The defect formation energy is to be 2.4 eV, within 0.2 eV, for one of 10 germanium vacancies. Candidates are calculated singly with PBEsol, using Quantum ESPRESSO. For reference, earlier calculations provide the outward shift of the neighbours of every candidate:

\begin{tabular}{lrrr}
\hline
candidate & crystal structure & defect & mean outward shift of neighbours (Å) \\
\hline
Zn3Al2Ge3N8 & Cmm2 & Ge vacancy (site 2 of 2), cell of 31 atoms & 0.55 \\
Ni6SiGe & P4/mmm & Ge vacancy, cell of 31 atoms & -0.02 \\
Ge5Sn & P3m1 & Ge vacancy (site 3 of 5), cell of 23 atoms & -0.46 \\
MoSiGe & I4mm & Ge vacancy, cell of 26 atoms & -0.02 \\
TiGeO4 & I4\_1/a & Ge vacancy, cell of 23 atoms & 0.16 \\
Ge3Sn3N8 & Pm & Ge vacancy (site 2 of 3), cell of 27 atoms & 0.29 \\
TiPdGe & P-62m & Ge vacancy (next to 6 Pd and 3 Ti), cell of 26 atoms & -0.18 \\
Cr3Ge & Pm-3n & Ge vacancy, cell of 31 atoms & -0.09 \\
LaCu2Ge2 & I4/mmm & Ge vacancy, cell of 24 atoms & -0.20 \\
Si5Ge2 & R-3m & Ge vacancy (next to 1 Ge and 3 Si), cell of 41 atoms & -0.39 \\
\hline
\end{tabular}

In earlier results for germanium vacancies, the outward shift of the neighbours and defect formation energy mostly rise together, a larger outward shift of the neighbours going with a higher defect formation energy. This shapes the choice.

The first candidate is the Ge vacancy in Cr3Ge. Its defect formation energy comes out at 2.7 eV. The result is too high, so a crystal with a smaller outward shift of the neighbours comes next: the Ge vacancy in LaCu2Ge2, with an outward shift of the neighbours of −0.20 Å. It gives 2.3 eV. That matches the target within the tolerance, and the search is complete after two runs.